Finding the pressure that gives Ge5C7 (Cm) a chosen lattice parameter b

Let me now determine at which pressure the lattice parameter b of Ge5C7 (Cm) equals 2.8409 Å to within 0.0010 Å. I calculate it with PET-OMat-S, running UPET 0.3.1. My calculations are limited to the following settings: 0, 2, 4 and 6 GPa.

Starting at 0 GPa, I find 2.8643 Å.

I have a value that is too high. Because pressure usually shortens the lattice parameters, the next setting to try is 4 GPa, and it yields 2.8491 Å.

From a straight line through the two latest points I estimate about 6.2 GPa. So I run at 6 GPa, the nearest setting available, and find 2.8406 Å.

This is near enough to 2.8409 Å, and the search is finished.